### The band gap of CaS (rock salt) as a function of thickness of a film with (001) faces

We searched for the thickness of a film with (001) faces that brought the band gap of CaS (rock salt) to 2.56 eV, to within 0.01 eV, using PW91 calculations in GPAW. Only a fixed set of settings was available for the simulations: 5.6, 8.5, 11.3 and 14.1 Å.

The first run, at 11.3 Å, gave 2.52 eV. Too low, and with only one point the direction was unknown. A second run at 14.1 Å gave 2.48 eV.

The change was in the wrong direction, so 8.5 Å was tried next and gave 2.56 eV. This result fell within the tolerance, so no further runs were needed. In all, the search took three runs.